Here the pressure is varied until the calculated band gap of Mg2SiO4 (I4/mmm) lies within 0.020 eV of 3.959 eV. All runs use PBE in Quantum ESPRESSO 7.5. The available settings are 0, 2.5, 5 and 10 GPa, and runs at any other setting are not possible.

At 0 GPa, the starting point, the result is 3.554 eV. With the starting setting at the edge of what is available and its result below the target, the search can only proceed in one direction. It moves to 2.5 GPa, where the calculation returns 3.665 eV. The linear estimate from the last two runs is about 9.1 GPa. Taking the nearest available setting, 10 GPa, the calculation gives 3.966 eV. The result is within the tolerance, so the workflow accepts it and stops the search.